# Search over biaxial strain in the (111) plane for a target minimum direct gap of ZnO (zinc blende)

For ZnO (zinc blende), the biaxial strain in the (111) plane was sought at which the minimum direct gap equalled 0.552 eV to within 0.007 eV. The minimum direct gap was calculated with LDA using CP2K. Runs were possible only at the following settings: 0, +1, +2 and +3 %.

Starting at 0 %, the calculation gave a value of 0.638 eV. Because the opening run sat at an extreme of the range and its result exceeded the target, the search continued from the one side left open. Setting +1 % was tried next and yielded 0.596 eV. Drawing a straight line through the two most recent results gave an estimate of about +2.0 %. At +2 %, the nearest setting available, the value was 0.553 eV. This met the target of 0.552 eV within the tolerance, and no further runs were made.